The volume per atom of Ta3NbO10 (Amm2) should come to 16.267 Å³ (tolerance 0.050 Å³). The pressure is varied, and each setting is calculated with PBEsol in the unnamed plane-wave code. We can set up runs at 0, 1.5, 3 and 4.5 GPa and at no other setting.

Run 1, at 0 GPa, yields 17.233 Å³. So far the value is too high. Known from physics: pressure lowers the volume per atom. Next run uses 3 GPa and gives 16.593 Å³. On a linear estimate the target lies at about 4.5 GPa. The closest setting that can be run is 4.5 GPa: 16.296 Å³. That is within the tolerance of the target, so the search stops here.